The aim is to find the biaxial strain in the (0001) plane for which LaY3O6 (R3) has a band gap of 4.0 eV, to within 0.1 eV. Calculations with PBE, carried out in CP2K 2026.2, serve this purpose. Prior to these calculations, the structures were relaxed with PBEsol. Calculations can be performed only at the following settings: -1.2, 0, +1.2 and +2.4 %.

A first calculation is carried out at 0 % and returns 4.3 eV.

The result lies above the target. Since one run alone does not show which way to go, a further calculation follows at +2.4 %. It yields 4.0 eV. The value falls within the accepted tolerance, which brings the search to an end after two runs.